Among 11 films with (100) faces that contain silicon, which one has a work function of 4.84 eV? The tolerance is 0.06 eV. Candidates are calculated one after another with PBEsol in VASP. Earlier calculations provide one mean nearest-neighbour distance per candidate. The table lists these values.

| candidate | crystal structure | film | mean nearest-neighbour distance (Å) |
|---|---|---|---|
| Nb3V2W3Si6Ge4(100) | – | 12 Å, V at the surface | 2.617 |
| HfSi(100) | Pnma | 13.6 Å | 2.546 |
| CoNiSi2(100) | Pmn2_1 | 6.3 Å | 2.208 |
| CoRuSi2(100) | P2_1 | 13.7 Å | 2.309 |
| GdNiSi(100) | P4/nmm | 10.1 Å | 2.463 |
| PrMnCoSi2(100) | I-4m2 | 4.0 Å | 2.360 |
| Y2AlSi2(100) | Immm | 8.1 Å | 2.652 |
| Ni2SiGe(100) | P2_1 | 13.8 Å | 2.339 |
| CaSi(100) | Cmcm | 4.5 Å | 2.646 |
| Cu3Ag3Si2(100) | – | 7 Å, Ag at the surface | 2.482 |
| CoPtSiGe(100) | P2_1 | 9.5 Å | 2.355 |

Earlier results indicate a rule for films with (100) faces that contain silicon. Those with a larger mean nearest-neighbour distance mostly show a smaller work function. The search relies on this rule.

The first candidate is PrMnCoSi2(100). Its work function comes out as 3.95 eV. The result falls short of the target. So we choose CoNiSi2(100), whose mean nearest-neighbour distance is smaller at 2.208 Å. Its result is 4.81 eV. This crystal meets the requirement. The search ends after two runs.